To identify which of 11 crystals that contain scandium reaches an elastic constant C11 of 220.33 GPa within 10.00 GPa, the elastic constant C11 is calculated candidate by candidate with PBEsol as implemented in the unnamed plane-wave code. The mean nearest-neighbour distance of each candidate, known from earlier calculations, is listed in the following table.

```
candidate            mean nearest-neighbour distance (Å)
Sc3GaN4 (P4/mmm)                                  2.1673
Sc2GeTe (R-3m)                                    2.7661
ScGaN2 (R-3m)                                     2.1613
LiScNCl (R3m)                                     2.2781
LaScIn2O6 (P-6m2)                                 2.1654
ScZrN2 (R-3m)                                     2.2533
LaScPb (I4/mmm)                                   3.1730
ScGaN2 (P3m1)                                     1.9966
YSc2BN4 (I4/mmm)                                  1.8736
ScFe2 (cubic Laves)                               2.5578
Sc3AgN (Pm-3m)                                    2.3716
```

Among crystals that contain scandium, a larger mean nearest-neighbour distance has been found in earlier results to go mostly with a lower elastic constant C11, and the selection was guided accordingly. Calculation of ScGaN2 (R-3m) as the first candidate yields 430.73 GPa. The result lies above the target. Accordingly, Sc2GeTe, whose mean nearest-neighbour distance of 2.7661 Å is larger, is calculated next and gives 125.26 GPa. From a straight line through the last two points, the target is expected near a mean nearest-neighbour distance of 2.5779 Å. Among those remaining, ScFe2 (2.5578 Å) is nearest, and its calculation gives 233.87 GPa. No further crystal was identified. From the results obtained so far and the rule used to guide the search, the desired crystal is expected to have a mean nearest-neighbour distance between 2.5578 Å and 2.7661 Å, yet none of the remaining candidates falls in this interval. The closest value was found for ScFe2, at 233.87 GPa.